Calculations with PBEsol in GPAW are used to find the biaxial strain in the (001) plane at which LuMgIn3Tl3 (P-4m2) has a mean nearest-neighbour distance of 3.232 Å. A deviation of up to 0.002 Å is accepted. Only -0.5, 0, +0.5 and +1 % are possible as settings for the runs.

The search starts at 0 %. The result is 3.199 Å. So far the result is too low. It is known that stretching a crystal usually moves its atoms apart. This points to +0.5 % as the next setting, which gives 3.215 Å. A straight line through the last two points crosses the target at about +1.03 %. Of the available settings, +1 % is nearest. It gives 3.231 Å. This is within the tolerance. The search is complete.